Here we search for the biaxial strain in the (0001) plane that gives In2AsN (P3m1) a density of 6.001 g/cm³, within 0.008 g/cm³, using PBE+D3 in CP2K 2026.2. Only the settings -1, -0.5, 0, +0.5 and +1 % are available for runs.

The search begins at +0.5 %, which gives 5.957 g/cm³.

So far the result is too low. We know that stretching a crystal usually lowers its density, so we move to 0 % and get 5.997 g/cm³.

This meets the target within the tolerance, and the search ends.